AlIn3O6 (R3): adjusting the biaxial strain in the (10-10) plane to reach a given minimum direct gap

In this exercise we ask at which biaxial strain in the (10-10) plane the minimum direct gap of AlIn3O6 (R3) reaches 3.743 eV, within 0.020 eV. We answer the question with PBE0@PBE calculations in GPAW. The crystal structures used here had been relaxed beforehand with PBE. The calculations in this exercise can only be run at the following settings: -2.4, -1.2, 0, +1.2 and +2.4 %.

We begin with a run at 0 %, which gives 3.865 eV. This is too high, and from a single run we cannot tell which way to go, so we make a second run at -2.4 %. It gives 4.002 eV.

A linear estimate from the last two runs puts the target at roughly +2.1 %. The nearest setting available is +2.4 %, which gives 3.591 eV. The target now lies between the results at 0 % and +2.4 %, so we try +1.2 %, which lies between them. It gives 3.736 eV. At +1.2 % the result of 3.736 eV lies within the tolerance, and after four runs the search is complete.